We calculate the volume per atom of Ti4PdPt3Sn4 (P-43m) with r2SCAN in VASP at several values of the share of Sn replaced by Si, and stop when it reaches 17.6 Å³ within 0.2 Å³. We restrict the search to 0, 25, 50, 75 and 100 %, since the setup allows runs at these settings only.

The first result is 18.3 Å³, at 50 %. Too high so far. To learn which way to go, we add a run at 100 %, which gives 16.8 Å³. By a linear estimate, the target lies at about 73 %. The run at 75 %, the nearest available setting, gives 17.5 Å³. This is within the tolerance, so the search ends.